## Formation energy among crystals of four elements

Goal: among 10 crystals of four elements, find one with a formation energy of −0.88 eV/atom, within 0.10 eV/atom. Formation energy is calculated one candidate at a time with LDA in VASP 6.6.1.

Volume per atom of the candidates, from earlier calculations:

```
candidate,structure,volume per atom (Å³)
Al3SbAsP,P3m1,23.64
ScAlBi2O6,P-6m2,13.38
GaGeSbS4,I-4m2,19.90
Li2TaNbO6,C2/c,11.41
BaCaTi2O6,I-42m,11.64
FeNi3Ag2O8,R-3m,10.04
Zr2HfNbSi4,Pm,16.30
CaCeCoO4,Aem2,11.28
Li4Si3GeO10,P1,11.27
Al3NiRhRu,P4mm,12.47
```

Earlier results on crystals of four elements show a trend: where volume per atom is larger, formation energy is mostly higher. Candidates are chosen with this in mind.

Starting point FeNi3Ag2O8, result −1.03 eV/atom. This lies below the target. A crystal with a larger volume per atom is tried next: Li4Si3GeO10, at 11.27 Å³. The result is −2.76 eV/atom. Against expectation, Li4Si3GeO10 lands further from the target. So volume per atom is not the only factor. Result too low. Next candidate GaGeSbS4, volume per atom 19.90 Å³, larger than before. Result −0.34 eV/atom. Result too high. Next candidate Zr2HfNbSi4, volume per atom 16.30 Å³, smaller than before. Result −0.89 eV/atom. This crystal meets the target within tolerance. The search stops here.